### Tuning the strain normal to the plane of AlGa5N6 (Cm) by biaxial strain in the (001) plane

Target: a strain normal to the plane of 1.20 % within 0.10 % for AlGa5N6 (Cm). Variable: biaxial strain in the (001) plane. Calculations: PET-OMAD-S, UPET. Given: calculations can be carried out at -2.4, -1.2, +1.2 and +2.4 % and at no intermediate or further setting.

The first run is at +2.4 % and gives −1.14 %. The value is too low. Given that a crystal that is stretched in a plane usually gets thinner across it, the appropriate next setting is +1.2 %. The run with +1.2 % gives −0.57 %. The last two runs, joined by a straight line, put the target near −2.5 %. Run at −2.4 %, the closest available: 1.25 %. The result lies within the tolerance around the target 1.20 %. The search stops after three runs.